The question is which of 9 crystals that contain manganese has a transverse speed of sound of 3.69 km/s, within 0.08 km/s. Candidates were calculated one after another with PET-OMat-S using UPET 0.3.1.

The following table gives the volume per atom of the candidates, taken from earlier calculations.

```
candidate            volume per atom (Å³)
MnNiPd2 (Pmm2)                     13.929
MnMo (CsCl type)                   13.351
MnAlCo2 (P4/mmm)                   11.527
MnPt7 (Cmmm)                       15.377
MnCo2 (cubic Laves)                12.293
MnCd4Te4Se (R3m)                   34.132
Mn2NiAu (P4/mmm)                   14.255
MnGaPtOs (R3m)                     14.357
MnCrP2 (P-3m1)                     12.451
```

Earlier results for crystals that contain manganese show that those with a larger volume per atom mostly have a lower transverse speed of sound. This relation was used to guide the choice of candidates. The calculation for MnPt7, taken first, gave 1.75 km/s. This result is too low, so a candidate with a smaller volume per atom was taken next: MnAlCo2, with a volume per atom of 11.527 Å³. It gave 3.67 km/s. Since the result corresponds to the target of 3.69 km/s, this crystal was taken as the one sought.